Sheets that contain indium: crystal with a given ionisation energy

Question: which of the 10 sheets that contain indium has an ionisation energy of 6.4 eV, within 0.1 eV? The ionisation energy is calculated with r2SCAN in VASP, one candidate at a time.

The mean nearest-neighbour distance of each candidate is known from earlier calculations:

| candidate | mean nearest-neighbour distance (Å) |
|---|---|
| In2Sb4Te3Se6 | 2.811 |
| GaInCl6 | 2.400 |
| BaIn2Te4 | 3.077 |
| InCl3 | 2.537 |
| InI | 3.182 |
| In2TeSe | 2.718 |
| GaIn5Te6 | 2.749 |
| InI3 | 2.939 |
| GaIn5Te3Se3 | 2.645 |
| InBr3 | 2.699 |

Earlier results for sheets that contain indium show that those with a larger mean nearest-neighbour distance mostly have a lower ionisation energy. This guides the choice among the candidates.

The first candidate is In2Sb4Te3Se6. Its ionisation energy: 5.6 eV. The result falls short of the target. Next: GaIn5Te3Se3, whose mean nearest-neighbour distance is smaller (2.645 Å). Result: 5.8 eV. Too low. Next candidate, smaller in mean nearest-neighbour distance: InCl3 (2.537 Å), with 8.6 eV. The search stops here with no crystal found for the target of 6.4 eV. By the rule of the search and the results so far, the mean nearest-neighbour distance must lie between 2.537 Å and 2.645 Å, but every untried candidate lies outside this range. The closest result was that of GaIn5Te3Se3, 5.8 eV. Total: three runs.